The task: find one of 11 crystals of four elements whose maximum zone-centre phonon frequency without LO shift is 264 cm⁻¹, within 20 cm⁻¹. We calculate candidates one by one with PBEsol in the unnamed plane-wave code.

For each candidate, earlier calculations provide the bulk modulus. We list these values below.

```
candidate	structure	bulk modulus (GPa)
GaInAsN	Pmm2	92.33
Ga3SbAsP	P3m1	65.21
Zn4CdTeSe4	R3m	57.29
Al3Ga5As4P4	Cm	77.83
NaLaTi2O6	P4/mmm	192.89
BaNaZr2O6	P4/mmm	151.37
Sr2ZnAsP	Cmc2_1	49.82
Si4GeSnN8	Pm	198.65
TiNbRuMo	F-43m	229.06
Ga2Cu2Te3S	C2	62.20
Zn2GaPN4	I-4	195.28
```

We draw on earlier results for crystals of four elements. In these, a higher bulk modulus mostly means a higher maximum zone-centre phonon frequency without LO shift. That steers the choice. The search begins with Si4GeSnN8, at a maximum zone-centre phonon frequency without LO shift of 1056 cm⁻¹. The result lies above the target. The next candidate needs a lower bulk modulus. We take Sr2ZnAsP (49.82 GPa) and get 260 cm⁻¹. This crystal fits the target of 264 cm⁻¹. We end the search here.